This search runs through 11 crystals that contain antimony, one calculation at a time, until one has a band gap of 1.328 eV, within 0.200 eV. All calculations use HSE06@PBE in GPAW. Before these calculations, each structure was relaxed with another method, r2SCAN.

To guide the choice, the table below gives the mean atomic mass of each candidate, which is known in advance.

\begin{tabular}{lrr}
\hline
candidate & structure & mean atomic mass (u) \\
\hline
LiWSbO6 & Imma & 45.4 \\
AlGa2InSb2As2 & Cm & 84.3 \\
GePbSb2TeSe4 & Cm & 107.4 \\
Al3Ga2InSb6 & Pm & 88.8 \\
Al3GaSbAs2P & Pm & 56.7 \\
Al2GaInSb2P2 & Cm & 68.0 \\
NbRuSb & half-Heusler & 105.2 \\
NaSbO3 & R-3 & 38.5 \\
BSb & zinc blende & 66.3 \\
Al3Ga3Sb4As2 & Pmm2 & 77.2 \\
Ga6SbAs2P3 & Pm & 65.2 \\
\hline
\end{tabular}

In earlier results for crystals that contain antimony, the mean atomic mass and the band gap have mostly moved in opposite directions, so that a higher mean atomic mass meant a smaller band gap. The search follows this trend. Starting with AlGa2InSb2As2, we find a band gap of 0.658 eV. Since the value falls short, the search moves to Al3Ga3Sb4As2, whose mean atomic mass of 77.2 u is lower. It gives 0.716 eV. The last result lies below the target, which calls for a lower mean atomic mass. The candidate BSb, at 66.3 u, yields 1.238 eV. BSb meets the target with 1.238 eV, after three runs.